### Tuning the volume per atom of GeTe (R3m) by strain along [1-100] under uniaxial stress

To pin down the strain along [1-100] under uniaxial stress at which GeTe (R3m) had a volume per atom of 28.621 Å³, within 0.006 Å³, a series of MACE-MPA-0 runs was made in MACE. Only a fixed set of settings was available for the simulations: -1, -0.5, 0, +0.5 and +1 %.

At +1 %, the starting point, the result was 28.654 Å³. With the current value too high, the search drew on a basic fact: stretching a crystal usually gives it more volume. Following it, the next run was made at 0 % and gave 28.588 Å³. A linear estimate from the last two runs put the target near +0.50 %, so the run was made at +0.5 %, the closest setting available. It gave 28.623 Å³. This matched 28.621 Å³ closely enough, and the search was complete.